Mean nearest-neighbour distance of ScInCu2O4 (C2/m) as a function of biaxial strain in the (001) plane

At which biaxial strain in the (001) plane does the mean nearest-neighbour distance of ScInCu2O4 (C2/m) reach 1.8608 Å, within 0.0010 Å? LDA calculations in VASP are used to find out. Runs are available only at -3, -2, -1 and 0 %.

We begin at 0 % and obtain 1.8814 Å. Because stretching a crystal usually moves its atoms apart, a value that is too high calls for a move toward -2 %. That run gives 1.8667 Å. The last two results, joined by a straight line, point to about -2.8 %. We run the nearest available setting, -3 %, and obtain 1.8606 Å. The result matches the target of 1.8608 Å within the tolerance, so the search stops after three runs.